We look for a crystal among 10 crystals that contain tellurium whose elastic constant C12 is 36.41 GPa, to within 1.00 GPa. Candidates are calculated one by one with LDA in VASP. Earlier calculations provide the mean nearest-neighbour distance for all candidates. They are collected here.

```
candidate	structure	mean nearest-neighbour distance (Å)
K2Te	antifluorite	3.44
ZnTe	zinc blende	2.60
LaTe	rock salt	3.18
Mg3TeS2	P3m1	2.48
HgTe	rock salt	2.98
Tl2TeCl6	Fm-3m	2.72
Zn3Te2Se	P3m1	2.51
CaTe	rock salt	3.11
AgInTe2	I-42d	2.73
Zn4Te3Se	P-43m	2.51
```

In earlier results for crystals that contain tellurium, the elastic constant C12 was mostly lower when the mean nearest-neighbour distance was larger. The next candidate is chosen with this in mind.

1. Starting with K2Te, we obtain 11.79 GPa.
2. Since the value falls short of the target, HgTe was taken next because of its smaller mean nearest-neighbour distance of 2.98 Å. The result is 42.44 GPa.
3. The last two results, joined by a straight line, suggest a mean nearest-neighbour distance of about 3.07 Å. Among those left, CaTe (3.11 Å) is closest. The result is 14.33 GPa.

No candidate was found. Going by the results collected and the rule used to choose candidates, a crystal that meets the target would have a mean nearest-neighbour distance between 2.98 Å and 3.11 Å. None of the candidates still untried falls there. The best result, 42.44 GPa, belongs to HgTe.